**Setting the lattice parameter a of Ba2ZrTiO6 (P4/mmm) by means of pressure**

The target is a lattice parameter a of 5.6026 Å for Ba2ZrTiO6 (P4/mmm), with a tolerance of 0.0070 Å. The setting varied is the pressure. Each run uses PBEsol+D3(BJ) in the unnamed code. Calculations are available only at 0, 4, 8, 12 and 16 GPa.

At 0 GPa, the first run gives 5.7114 Å. A result that is too high calls for a change of setting. The change is chosen because pressure usually shortens the lattice parameters. 8 GPa is taken next. It yields 5.6352 Å.

The straight line through the last two points gives 11.4 GPa. The nearest possible setting is 12 GPa. There the value is 5.6018 Å. The target of 5.6026 Å is reached within the tolerance. The search ends after three runs.